# A target surface energy among films with (11-20) faces that contain aluminium

Using PET-OMAD-S in UPET, we go through 11 films with (11-20) faces that contain aluminium one at a time, looking for a surface energy of 1.0 J/m² within 0.1 J/m².

We start from known values. Earlier calculations give the following mean nearest-neighbour distances:

| candidate | crystal structure | film | mean nearest-neighbour distance (Å) |
|---|---|---|---|
| AlGaSbAs(11-20) | R3m | 4.2 Å | 2.470 |
| Al2AsP(11-20) | R3m | 6.0 Å | 2.378 |
| GaAlP2(11-20) | P3m1 | 3.9 Å | 2.294 |
| LaTiAl4(11-20) | P6/mmm | 8.9 Å | 2.717 |
| AlB2(11-20) | P6/mmm | 12.0 Å | 1.924 |
| Al2InAs3(11-20) | P3m1 | 8.2 Å | 2.473 |
| Al3CuPt(11-20) | P3m1 | 6.4 Å | 2.488 |
| Al4SbP3(11-20) | R3m | 6.0 Å | 2.380 |
| InAlN2(11-20) | P3m1 | 4.9 Å | 1.903 |
| YAlO3(11-20) | R-3c | 7.9 Å | 1.931 |
| AlCdAsSe(11-20) | R3m | 8.2 Å | 2.461 |

Earlier results for films with (11-20) faces that contain aluminium show that those with a larger mean nearest-neighbour distance mostly have a lower surface energy. We use this to guide the choice. Our first calculation, for AlB2(11-20), gives 2.1 J/m². The value is too high. Going to a larger mean nearest-neighbour distance, the next candidate is Al3CuPt(11-20) at 2.488 Å, giving 1.3 J/m². By a linear estimate, the target should sit at a mean nearest-neighbour distance near 2.700 Å. So we try LaTiAl4(11-20), whose mean nearest-neighbour distance of 2.717 Å is closest, and obtain 1.0 J/m². Close enough to 1.0 J/m². This crystal is the one we were after.